Here the goal is a minimum direct gap of 0.845 eV for Ag6MoSiO8 (R3), within 0.008 eV, and the setting to vary is biaxial strain in the (10-10) plane. All runs use PBE in Quantum ESPRESSO. The available runs are at 0, +0.75, +1.5 and +2.25 %, and computing at any other setting was not possible.

Starting at +1.5 %, the result is 0.860 eV.

Since the value is too high and a single point gives no direction, I tried +2.25 % next, which gives 0.820 eV. Since +1.5 % and +2.25 % are adjacent settings and their results straddle 0.845 eV without either landing within tolerance, there is nothing more to try. The nearest is +1.5 %, giving 0.860 eV. Drawing a straight line between the two gives about +1.78 %.